In this example we want to find the biaxial strain in the plane normal to [111] at which the volume per atom of Ge (diamond) comes to 22.48 Å³, within 0.06 Å³. We answer this with calculations using LDA in the unnamed plane-wave code. Only -2.5, -2.08, -1.67, -1.25, -0.83, -0.42, 0, +0.42, +0.83, +1.25, +1.67, +2.08 and +2.5 % are available as settings for the runs, and any answer must be chosen from among them.

At +2.5 %, the starting point of the search, the result is 23.11 Å³. Since the result so far is too high and since stretching a crystal usually gives it more volume, the sensible next step is 0 %. Running it gives 22.21 Å³.

Using a straight line through the last two points, we estimate that the target lies at about +0.75 %. The run at +0.83 %, the nearest available setting, yields 22.51 Å³. This is close enough to 22.48 Å³ to count as a match, so no further runs are needed. In total we made three runs.